This entry determines the pressure at which ZnPbTe2 (R-3m) attains a Fermi velocity of 6.328 ×10⁵ m/s, within a tolerance of 0.020 ×10⁵ m/s. The calculations use PBEsol and were run in GPAW 26.7.0. Calculations can be performed only at the following settings: 0, 0.5, 1 and 1.5 GPa.

The first run, at 0 GPa, gives 6.030 ×10⁵ m/s. The next run uses 1 GPa and gives 6.234 ×10⁵ m/s. It was chosen because the first run, at a setting at one end of the range, had given a value that was too low, which left only settings on one side. A straight line through the last two runs reaches the target at about 1.46 GPa. The nearest available setting is 1.5 GPa, which gives 6.334 ×10⁵ m/s. This value lies within the tolerance, so no further runs are needed.